The question here is which of 14 films with (110) faces that contain selenium has a surface energy of 0.298 J/m², within 0.008 J/m². The surface energy is calculated with PBE in VASP, for one candidate at a time.

The mean nearest-neighbour distance of each candidate is already known from earlier calculations and is listed in the following table.

```
candidate        crystal structure   film  mean nearest-neighbour distance (Å)
MgPb2Te2Se(110)               I4mm  9.4 Å                                2.917
ZnSe(110)              zinc blende  6.1 Å                                2.433
GaAgSe2(110)                 I-42d  4.3 Å                                2.418
PtSnSe4(110)                  Imma  5.4 Å                                2.503
Sb4Te3Se3(110)                C2/m  7.0 Å                                2.709
Ni3Se4(110)                   C2/m  3.5 Å                                2.316
AgSe(110)              zinc blende  6.3 Å                                2.530
PdSe2(110)                    Pa-3  6.6 Å                                2.434
Cd3Se2S(110)                Cmc2_1  8.5 Å                                2.566
ZrSnSe4(110)                  Imma  5.4 Å                                2.561
Pb2SeS(110)                 P4/mmm  9.2 Å                                2.948
InAgSe2(110)                 I-42d  8.8 Å                                2.591
CuSe2(110)                    Pa-3  6.6 Å                                2.385
InCuSe2(110)                 I-42d  8.3 Å                                2.442
```

Earlier results for films with (110) faces that contain selenium show that those with a larger mean nearest-neighbour distance mostly have a lower surface energy. This guides the choice among the candidates. We begin with Cd3Se2S(110), for which the calculation gives 0.251 J/m². To raise the result, a crystal with a smaller mean nearest-neighbour distance is chosen, namely InCuSe2(110) at 2.442 Å, and it yields 0.315 J/m². Taking the last two results as lying on a straight line, one expects the target near a mean nearest-neighbour distance of 2.475 Å. We therefore calculate PtSnSe4(110), whose mean nearest-neighbour distance of 2.503 Å is the closest left, and obtain 0.382 J/m². With PtSnSe4(110) the result moves away from the target rather than towards it. The mean nearest-neighbour distance is thus not all that matters, though it still guides the further search. As the last result is too high, we move to ZrSnSe4(110), whose mean nearest-neighbour distance is larger at 2.561 Å, and obtain 0.218 J/m². A straight line through the last two results puts the target at a mean nearest-neighbour distance of about 2.533 Å. Of the candidates left, AgSe(110) comes nearest, with 2.530 Å, and it gives 0.302 J/m². With this value inside the tolerance, the crystal in question has been found.